### Biaxial strain in the (010) plane and the minimum direct gap of Si5GeN8 (Pm)

Problem: determine the biaxial strain in the (010) plane that gives Si5GeN8 (Pm) a minimum direct gap of 3.98 eV ± 0.01 eV. Method: LDA, as run in VASP. Runs can be carried out at -2.4, -1.6, -0.8 and 0 %, and at no other setting.

The search starts at 0 %. The result there is 4.22 eV. An extreme setting was used first, and the value it produced is above the target. Because no setting lies further out, the search proceeds inward to -0.8 %, which gives 4.18 eV. The change was in the right direction but too small. Going on to -1.6 % gives 4.10 eV. From a linear estimate based on the last two runs, the target should be reached at roughly -2.80 %. The nearest available setting is -2.4 %, so the next run is made there. It gives 3.98 eV. Since this value is within the tolerance, no further run is needed. In total, the search took four runs.